Aim: find the share of V replaced by Cr at which V3Si (Pm-3n) has a formation energy of -0.23 eV/atom, within 0.02 eV/atom. Method: r2SCAN, run in VASP. Calculations are limited to 0, 16.7, 50, 83.3 and 100 %.

The search begins at 0 %, which gives -0.50 eV/atom. 16.7 % comes next and gives -0.47 eV/atom. The opening run, made at the end of the range, came out too low, which left only one direction to search. Closer, but not there yet. Going on to 50 % gives -0.38 eV/atom. Right direction, too short a step. At 83.3 %, further on, the value is -0.23 eV/atom. That meets the target of -0.23 eV/atom within the tolerance, so no further runs are needed.